Task: find the biaxial strain in the (010) plane at which the volume per atom of ZrPtGe2 (Pmn2_1) reaches 18.338 Å³, within 0.030 Å³. We answer this with PET-MAD-S 1.6 calculations in UPET. You can run the calculation at 0, +1.2, +2.4 and +3.6 %, but at no other setting.

Run 1 is at 0 %. We get 18.006 Å³.

So far the result is too low. We use a known fact here: stretching a crystal usually gives it more volume. This points to +2.4 %, which gives 18.329 Å³.

This is close enough to 18.338 Å³. We stop after two runs.